**Screening crystals that contain selenium for a target minimum direct gap**

Using the unnamed code with HSE06, 10 crystals that contain selenium are screened one at a time for a minimum direct gap of 0.63 eV, within 0.04 eV. All geometries come from an earlier relaxation with r2SCAN+D3(BJ). Each candidate's mean atomic mass is available beforehand, as listed here.

| candidate | structure | mean atomic mass (u) |
|---|---|---|
| ZrSeS | P2/m | 67.4 |
| GaInSeS | P-6m2 | 73.9 |
| SnSeS | P2/m | 76.6 |
| GaInTeSe | P-6m2 | 97.8 |
| Li3AlGa2Se3S3 | Cm | 43.4 |
| AlGa2Tl3Se3S3 | Cm | 92.7 |
| GaHgSeS | P-6m2 | 95.3 |
| GaTlSeS | P-6m2 | 96.3 |
| AlGa2In3Se3S3 | Cm | 70.3 |
| HfSeS | P2/m | 96.5 |

Within crystals that contain selenium, the mean atomic mass and the minimum direct gap have tended to move in opposite directions: those with a higher mean atomic mass mostly have a smaller minimum direct gap. This informs the choice.

1. Starting with ZrSeS gives a minimum direct gap of 1.37 eV.
2. That is too high, so a crystal with a higher mean atomic mass is next: GaTlSeS, with a mean atomic mass of 96.3 u. It gives 0.64 eV.

The crystal meets the requirement, so no further candidates are checked. Total: two runs.